Which pressure gives NaNbSO2 (P4/mmm) a volume per atom of 14.4 Å³? The tolerance is 0.1 Å³. Runs with SevenNet-0 in SevenNet settle this. Only the settings 0, 5, 10, 15 and 20 GPa are available for runs.

The first run, at 10 GPa, gives 14.8 Å³.

The value so far is too high. It is known that pressure lowers the volume per atom. The next setting is chosen on the side this points to. That setting is 15 GPa. It gives 14.4 Å³. This lies within the tolerance, and the search ends.